One at a time, 15 crystals of space group P-3m1 are calculated with SevenNet-l3i5 in SevenNet 0.13.0 until one gives a shear modulus of 29.13 GPa within 5.00 GPa. From earlier calculations, the mean nearest-neighbour distance of every candidate is already known and is given in the following table.

| candidate | mean nearest-neighbour distance (Å) |
|---|---|
| TaW2N3 | 2.1456 |
| ZrCrSb2 | 2.7845 |
| Hf2NbO6 | 2.1908 |
| Dy2CF2 | 2.4081 |
| Zr2TaC2N | 2.2895 |
| Al2Pt9Ge | 2.7649 |
| Cs4NbPtF12 | 2.2176 |
| ZnNiSn2 | 2.6002 |
| NiRu5 | 2.6498 |
| Mn2CoO3 | 2.2017 |
| SrCa2Sb2 | 3.2224 |
| K3Ta2NbO9 | 2.1830 |
| Al3Ni2Ru | 2.5187 |
| HfTaC2 | 2.3125 |
| CdGe2Te3 | 3.0140 |

Earlier results for crystals of space group P-3m1 indicate that those with a larger mean nearest-neighbour distance mostly have a lower shear modulus, which is used to guide the search.

First in line is SrCa2Sb2, with a shear modulus of 11.40 GPa. Next is CdGe2Te3, whose mean nearest-neighbour distance of 3.0140 Å is smaller. Its result is 18.78 GPa. Following a straight line through the last two results points to a mean nearest-neighbour distance of roughly 2.7217 Å. The nearest candidate, Al2Pt9Ge with 2.7649 Å, gives 62.03 GPa. Since the value is too high, ZrCrSb2 is tried next, having a larger mean nearest-neighbour distance of 2.7845 Å. It yields 28.76 GPa. This crystal is the one sought, and the search ends after four runs.